Among 11 crystals that contain zinc, the aim is to find one whose formation energy is -0.37 eV/atom, within 0.07 eV/atom. Each candidate is calculated in turn with SevenNet-l3i5+D3(BJ) using SevenNet. Earlier calculations provide the mean nearest-neighbour distance for all candidates, shown in the table.

| candidate | structure | mean nearest-neighbour distance (Å) |
|---|---|---|
| Zn7Se2S5 | I-4m2 | 2.3543 |
| TiZn2GeO6 | R3 | 1.9143 |
| Zn2CdSn3O6 | Cm | 2.0979 |
| Zn3AlGaO6 | R3m | 1.9454 |
| Zn3CdO4 | P3m1 | 2.0064 |
| ZnCu2SnSeS3 | C2 | 2.3184 |
| BaZnAsF | P4/nmm | 2.6200 |
| MgZn3CdO5 | R3m | 1.9997 |
| Mg3ZnSi2Ge2O12 | P1 | 1.7567 |
| Zn3Cd2Te5 | R3m | 2.6879 |
| Mg3ZnSi2Sn2O12 | P1 | 1.8411 |

Earlier results for crystals that contain zinc show that those with a larger mean nearest-neighbour distance mostly have a higher formation energy. This guides the choice of the next candidate.

Starting with BaZnAsF, the formation energy comes out at -1.93 eV/atom. Too low, so Zn3Cd2Te5 is tried next, with a larger mean nearest-neighbour distance of 2.6879 Å. Its result is -0.37 eV/atom. Since the value is within the tolerance, this crystal is the answer, and no further crystals need to be checked.